For HgS (zinc blende), the share of Hg replaced by Cd is varied until the lattice parameter a comes within 0.003 Å of 5.782 Å, with each setting calculated in Quantum ESPRESSO at the LDA level. No setting other than 0, 25, 50, 75 and 100 % can be used in a run.

The search is started at 100 %, where 5.767 Å is found. With the first run made at a limit of the range and its value too low, settings on only one side are left for consideration. 50 % is selected next. The result is 5.794 Å. A linear estimate places the target at about 72 %. Since 75 % is the nearest setting available, the next run is made there, with a result of 5.781 Å. The target is thereby met within the tolerance, so no further runs are made.